The effective electron mass across crystals of three elements and the search for a target value

Among 14 crystals of three elements, which one reaches an effective electron mass of 0.75 mₑ, within 0.03 mₑ? We calculate the effective electron mass with rev-vdW-DF2 in CP2K 2026.2, candidate by candidate. Structure relaxation was done separately, with PBE. The following table lists the band gap of the candidates. All values come from earlier calculations.

```
candidate  structure  band gap (eV)
LiPS3           C2/m            1.7
YAl5N6          C2/m            1.8
SiSnC2         I-42d            1.4
Na3HF2          C2/m            4.2
ScBN2         Pna2_1            1.8
Y2Si2O7         C2/m            4.7
ZnSiN2        Pna2_1            3.2
Ga5InN6           R3            1.1
Si4GeC5          R3m            1.8
Ge3SnO8         C2/m            0.9
Al6PN5            Cm            0.7
Li6BrF5         P2/m            3.0
Sc3InN4        P-43m            2.1
Sc4InN5         Immm            0.6
```

Among crystals of three elements, a larger band gap mostly goes with a larger effective electron mass. Earlier results show this. It guides which candidate to try next. We calculate SiSnC2 first. Its effective electron mass is 0.28 mₑ. Below the target, so we move to a larger band gap. Li6BrF5 (3.0 eV) yields 0.73 mₑ. The target was 0.75 mₑ. This crystal meets it, so the search stops here.